For Cs4Au7Sn2 (R-3m), the share of Cs replaced by Rb is sought at which the density equals 8.83 g/cm³ within 0.03 g/cm³. All runs use PBEsol in VASP. The data cover the settings 0, 25, 50, 75 and 100 % and no others.

The search begins at 100 %, with a result of 8.40 g/cm³.
Too low a value at the very first setting, which lies at one end of the range, leaves settings on one side only. Of these, 75 % is tried next and gives 8.54 g/cm³.
The last two runs, joined by a straight line, point to roughly 23 %. 25 % is the closest setting available and yields 8.82 g/cm³.
That result meets the target of 8.83 g/cm³ within the tolerance, so no further runs are needed.